Which of the crystals that contain copper has the wanted formation energy

We look for a crystal with a formation energy of -0.50 eV/atom, allowing 0.03 eV/atom, among 12 crystals that contain copper. One candidate at a time is calculated with HSE06 in the unnamed code. The following table collects the mean nearest-neighbour distance of the candidates from earlier calculations.

| candidate | structure | mean nearest-neighbour distance (Å) |
|---|---|---|
| GaCuS2 | R-3m | 2.22 |
| In2Cu2Se3S | C2 | 2.42 |
| Al3CuP2S2 | P-4m2 | 2.32 |
| Cu7Rh | Fm-3m | 2.59 |
| In2Cu | P4/mmm | 2.77 |
| Ti3Co4Cu | R-3m | 2.43 |
| NiCuO2 | I4_122 | 1.89 |
| CuAuSn | I4/mmm | 2.69 |
| InCu5 | R32 | 2.64 |
| CuGe2As3 | Cc | 2.38 |
| Ga2CuAgTe2SeS | P1 | 2.44 |
| Cu7Si | Fm-3m | 2.57 |

Earlier data on crystals that contain copper show a tendency that helps here. Those with a larger mean nearest-neighbour distance mostly also have a higher formation energy, and the next candidate is chosen accordingly.

For Cu7Si, the first candidate, the calculated formation energy is -0.04 eV/atom.

That is too high, so the next candidate has a smaller mean nearest-neighbour distance: GaCuS2, with 2.22 Å. It gives -0.52 eV/atom.

This is close enough to -0.50 eV/atom, so this crystal is the answer to the search.